Search over strain along [001] under uniaxial stress for a target maximum zone-centre phonon frequency without LO shift in HfSnO4 (P2_1/c)

We want to know the strain along [001] under uniaxial stress at which HfSnO4 (P2_1/c) has a maximum zone-centre phonon frequency without LO shift of 761.3 cm⁻¹, to within 0.8 cm⁻¹. The runs below were done with PBEsol in VASP. Results can be looked up for the settings 0, +1, +2 and +3 %, but not for any intermediate setting.

At +1 %, the first run gives 763.0 cm⁻¹. This value is too high. With only one run we cannot tell in which direction to move, so we try +3 % next and get 754.9 cm⁻¹. The target is now bracketed by +1 % and +3 %. We continue at +2 %, between these two, which gives 759.1 cm⁻¹. The search ends without a match. Between +1 % and +2 % the result crosses 761.3 cm⁻¹, yet both miss the tolerance. +1 % comes closest, giving 763.0 cm⁻¹. By linear interpolation, the target would be reached near +1.4 %.

All runs mentioned above appear in the table below, listed in the order in which they were made.

| strain (%) | max. phonon at Γ, no LO shift (cm⁻¹) |
|---|---|
| 1 | 763.0 |
| 3 | 754.9 |
| 2 | 759.1 |